**The band gap across crystals of space group Pm that contain sulfur: finding a match**

Our goal is a crystal with a band gap of 3.5 eV, within 0.1 eV, among 10 crystals of space group Pm that contain sulfur. With HSE06@PBE in GPAW, we calculate one candidate at a time until we find one. All calculations start from structures that were relaxed with r2SCAN in a previous step.

The following table shows the known mean atomic mass of all candidates.

| candidate | mean atomic mass (u) |
|---|---|
| Mg3Zn3TeSe3S2 | 58.1 |
| Mg6TeSe3S2 | 47.9 |
| MgHg3S4 | 94.3 |
| LiAuH2S2 | 45.0 |
| Zr2SbAs3S12 | 50.8 |
| Cd4TeSe2S | 95.9 |
| RbAuH2S2 | 58.1 |
| Hg2Pb6Se5S3 | 133.5 |
| MgZn3S4 | 43.6 |
| Ba2GeTeSe2S | 95.0 |

Among crystals of space group Pm that contain sulfur, earlier results show that the band gap is mostly smaller when the mean atomic mass is higher, which gives us a sensible order in which to test the candidates. The calculation for MgHg3S4, our first candidate, yields 1.2 eV. Since we are below the target, the next candidate should have a lower mean atomic mass. We choose MgZn3S4, whose mean atomic mass is 43.6 u, and get 3.5 eV. This crystal is therefore the one we were looking for, and the search ends here.